The search determines the uniaxial strain along z at which the volume per atom of AgInTe2 (chalcopyrite) reaches 31.9 Å³ to within 0.1 Å³, using LDA calculations in the unnamed code. The runs are restricted to 0, +0.75, +1.5, +2.25 and +3 %.

The first run, at +1.5 %, gives 32.4 Å³. The value so far is too high. Since stretching a crystal usually gives it more volume, the next run uses 0 %, which gives 31.9 Å³. The result matches the target of 31.9 Å³ within the tolerance, so the search ends after two runs.